Runs with PBEsol in VASP 6.6.1 are used to find the biaxial strain in the (0001) plane at which the mean nearest-neighbour distance of Ta5MoN6 (P-6m2) equals 2.195 Å within 0.002 Å. Calculations are available only at the following settings: -1.2, 0, +1.2 and +2.4 %.

Starting at +2.4 %, the run gives 2.229 Å. The value so far is too high. Since stretching a crystal usually moves its atoms apart, the next run moves to 0 %, which gives 2.206 Å. The last two runs, joined by a straight line, point to about −1.1 %. The run at −1.2 %, the nearest setting, gives 2.196 Å. Here the result meets the tolerance, and the search ends.